Which of 11 crystals of space group Cmce has a formation energy of −2.37 eV/atom, within 0.10 eV/atom? Candidates are calculated one by one, using PBE+U in VASP 6.6.1. Values of volume per atom from earlier calculations are available for all candidates and are given here.

```
candidate,volume per atom (Å³)
NiPb2F6,16.24
Ca2NiF6,13.21
Ca2MnF6,13.29
KBaCoO3,17.91
Ba4Co2O7,16.73
Sr4V2O7,15.01
SrEu2AlP3,26.36
Sr2Sc2CoO6,14.70
Ca2CoF6,13.32
Eu3AlBi3,36.06
Li2Ni2SnO6,10.75
```

Earlier results for crystals of space group Cmce show that those with a larger volume per atom mostly have a higher formation energy. This guides the choice of candidates.

Starting with Sr4V2O7, the formation energy comes out at −2.88 eV/atom.

This is below the target, so a crystal with a larger volume per atom was chosen next: KBaCoO3, whose volume per atom is 17.91 Å³. It gives −2.06 eV/atom.

From the last two results, a linear estimate puts the target at a volume per atom of roughly 16.81 Å³. Among those left, Ba4Co2O7 is nearest with 16.73 Å³. It yielded −2.39 eV/atom.

The result lies within tolerance of the target of −2.37 eV/atom, so the search closes with this crystal.